Finding the share of Li replaced by Na that gives LiF (rock salt) a wanted lattice parameter a

For LiF (rock salt), we look for the share of Li replaced by Na that brings the lattice parameter a to 4.6448 Å, within 0.0300 Å. Each setting is calculated with PBEsol, using SIESTA 5.4.2. The available settings are 0, 25, 75 and 100 %. Runs at other values are not possible.

Run 1 is at 0 %. It gives 4.0281 Å.

First run: extreme setting, value too low. Only the settings on one side remain, so 25 % comes next. Result: 4.2391 Å.

From the last two results, a straight line meets the target at roughly 73 %. The run at 75 %, the closest available, gives 4.5265 Å.

The linear estimate from the last two runs is about 96 %. The nearest setting that can be used is 100 %. It gives 4.6421 Å.

Since this lies within the tolerance, the setting is accepted and the search ends.